Dependence of the lattice parameter a of SiGe3O8 (P2/m) on share of Ge replaced by Zr

A target lattice parameter a of 4.358 Å, with a tolerance of 0.020 Å, is set for SiGe3O8 (P2/m). The required share of Ge replaced by Zr is located by calculations with PBEsol in VASP. No settings other than 0, 33.3, 66.7 and 100 % can be used for runs.

The search is started at 33.3 %, where 4.471 Å is obtained. The value lies above the target. To establish the direction, a further run is made at 66.7 %, which gives 4.618 Å. A straight-line estimate through the last two points gives about 8 %. The nearest available setting is 0 %, and it yields 4.364 Å. The tolerance is met, and the search is concluded after three runs.